The aim is to find the pressure at which CsKMgSe2 (P-4m2) has an effective electron mass of 0.480 mₑ, within 0.006 mₑ. The effective electron mass is calculated with GLLB-SC in GPAW. The crystal structures were relaxed beforehand with r2SCAN. Only the settings 0, 1.5, 3 and 4.5 GPa are accessible to the calculations.

Starting point: 0 GPa, with a result of 0.370 mₑ.

Because the starting setting lies at the edge of the range and its result is too low, the remaining settings all lie on one side. Of these, 1.5 GPa is run next and yields 0.435 mₑ.

Fitting a straight line to the last two results puts the target near 2.5 GPa. The run is made at 3 GPa, the nearest available setting, and gives 0.445 mₑ.

The value approached the target but did not reach it. The next setting, 4.5 GPa, lies further on and gives 0.484 mₑ.

This is within the tolerance of the target, and the search stops after four runs.